## Setting the formation energy of FeB (Pnma) by varying the share of Fe replaced by Ni

Calculations with PET-OMat-S in UPET are used to find the share of Fe replaced by Ni at which FeB (Pnma) has a formation energy of -0.2291 eV/atom, to within 0.0070 eV/atom. No settings other than 0, 25, 50, 75 and 100 % were considered in the runs.

Starting at 75 %, a value of -0.2743 eV/atom is obtained. Too low a value is obtained, so a second run is made at 25 % to establish the direction. The result is -0.3343 eV/atom. The direction was wrong, so the setting is changed to 100 %, on the opposite side. At 100 %, -0.2249 eV/atom is obtained. This is within the tolerance, and the search is ended.